Runs with PBE in VASP determine at which biaxial strain in the (110) plane the density of B4SbP3 (P-43m) equals 3.98 g/cm³, within 0.01 g/cm³. We can run calculations only at 0, +1, +2 and +3 %.

A first run at 0 % returns 4.04 g/cm³. Because stretching a crystal usually lowers its density, a result that is too high points to +2 % as the next setting. That run gives 3.91 g/cm³.

A straight line through the last two runs reaches the target at about +0.9 %. The nearest available setting is +1 %, which gives 3.98 g/cm³. The run at +1 % gives 3.98 g/cm³, which meets the target of 3.98 g/cm³. The search takes three runs.

The table below gives each run in turn, in the order in which it was made.

```
strain (%)  density (g/cm³)
0                      4.04
2                      3.91
1                      3.98
```